The question is which biaxial strain in the (010) plane gives Sc3AlGaN5 (Imm2) a mean nearest-neighbour distance of 2.1481 Å, within 0.0009 Å. It was answered by calculations with r2SCAN in the unnamed plane-wave code. Bear in mind that we can only look at 0, +0.75, +1.5 and +2.25 %, since those are the settings for which runs can be done here.

The search begins at 0 %, which gives 2.1314 Å. The value so far is too low. Since stretching a crystal usually moves its atoms apart, the next setting to try is +0.75 %, which gives 2.1412 Å.

A straight line through the last two runs reaches the target at about +1.28 %. The nearest available setting is +1.5 %, which gives 2.1476 Å. That is close enough to the target of 2.1481 Å, and the search ends.